# Choosing from crystals that contain zinc on the basis of minimum direct gap

This entry seeks a crystal with a minimum direct gap of 3.2 eV, within 0.1 eV, among 12 crystals that contain zinc. Each candidate is calculated in turn with WC, using Quantum ESPRESSO. All structures used here had first been relaxed with PBEsol.

The known mean atomic masses of the candidates are as follows.

```
candidate           mean atomic mass (u)
Sc2ZnSiO6 (P2_1/c)                 27.94
MgZnIn4O8 (F-43m)                  48.35
MgZnO2 (P3m1)                      30.42
MgZnTe2 (P-4m2)                    86.22
MgZnSe2 (R3m)                      61.91
MgZn5S6 (P3m1)                     45.30
MgZnMo2O8 (P2)                     34.13
Sc3Zn2AlO8 (R-3m)                  30.04
Ba2ZnH6 (I4/mmm)                   38.45
Zn4TeS3 (P-4m2)                    60.66
KZnSb (P6_3mc)                     75.41
MgZnW2O8 (P2)                      48.78
```

Among crystals that contain zinc, a higher mean atomic mass has mostly gone with a smaller minimum direct gap in earlier results, and the choice is guided by this. Sc2ZnSiO6 is taken first. Its minimum direct gap is 4.3 eV. The result exceeds the target. The next candidate is therefore MgZnIn4O8, whose mean atomic mass is higher at 48.35 u, and it yields 1.5 eV. A linear estimate from the last two results places the target near a mean atomic mass of 35.96 u. The closest remaining candidate is MgZnMo2O8, at 34.13 u, which yields 2.4 eV. The result falls short of the target. The next candidate is therefore Sc3Zn2AlO8, whose mean atomic mass is lower at 30.04 u, and it yields 3.2 eV. This crystal meets the target within the tolerance and is the one sought, found after four runs.